### Finding the share of Hf replaced by Nb at which HfC (rock salt) reaches the wanted lattice parameter a

Using PET-OMat-S in UPET 0.3.1, we search for the share of Hf replaced by Nb at which the lattice parameter a of HfC (rock salt) equals 3.2874 Å within 0.0050 Å. Runs are possible only at 0, 33.3, 66.7 and 100 %.

We start at 100 % and obtain 3.1851 Å.

Since the first run, at an extreme setting, came out too low, settings on only one side are left. Next: 33.3 %, giving 3.2452 Å.

The last step moved toward the target without reaching it. At 0 %, further on, the result is 3.2846 Å.

That lies within tolerance of the target of 3.2874 Å. The search ends after three runs.